Finding the pressure that gives HfTaNb2N4 (P2/m) a chosen lattice parameter b

The aim is to find the pressure that brings the lattice parameter b of HfTaNb2N4 (P2/m) to 3.1163 Å within 0.0020 Å. We calculate this with PBEsol in SIESTA. We compute this quantity only at 0, 2.5, 5 and 10 GPa.

A first calculation at 0 GPa gives 3.1331 Å.

With the current value too high, we turn to 5 GPa, because pressure usually shortens the lattice parameters. This run yields 3.1170 Å.

This result lies within the tolerance, and the search ends.